This search goes through 11 crystals that contain hafnium looking for a formation energy of −0.81 eV/atom (tolerance 0.10 eV/atom). Each candidate is calculated on its own, using SCAN in VASP 6.6.1.

Each candidate's volume per atom is known from previous calculations and listed below.

| candidate | volume per atom (Å³) |
|---|---|
| Ba2HfTiO6 (P4/mmm) | 13.551 |
| HfTiCrN3 (I4mm) | 10.092 |
| Zr2HfWSi4 (Pm) | 16.254 |
| HfSi2 (Cmcm) | 15.952 |
| CaHfPb2O6 (P4mm) | 14.581 |
| Sr2HfTiO6 (P4/mmm) | 12.873 |
| HfRh3 (Cu3Au type) | 14.662 |
| HfGeSn4N8 (Pm) | 15.933 |
| Ca2HfTiO6 (P4/mmm) | 12.462 |
| ZrHfRu4Si4 (P4/mmm) | 15.157 |
| Hf4NiPt3Ge4 (R3m) | 18.062 |

Among crystals that contain hafnium, a larger volume per atom mostly goes with a higher formation energy in earlier results. We use that to guide the choice. First candidate: HfSi2, with a formation energy of −0.53 eV/atom. Since the value exceeds the target, the next candidate is ZrHfRu4Si4, whose volume per atom is smaller at 15.157 Å³. Its result is −0.82 eV/atom. So this crystal is the one the search was after. Done after two runs.